The goal is the thickness of a film with (11-20) faces that brings the density of states near the Fermi level of PtAs2 (CdI2 type) to 0.50 states/eV per atom, with a tolerance of 0.01 states/eV per atom. The runs use PBE in GPAW. For this question, the workflow performs runs at 3.6, 5.4, 7.2 and 9 Å and at no intermediate setting.

The first run, at 7.2 Å, gives 0.54 states/eV per atom. This is too high, and one run does not show which way to move, so the second run goes to 9 Å. It gives 0.59 states/eV per atom.

The direction of the last step is wrong. A run on the other side, at 5.4 Å, yields 0.50 states/eV per atom. The target of 0.50 states/eV per atom is met within the tolerance, so no further run is needed.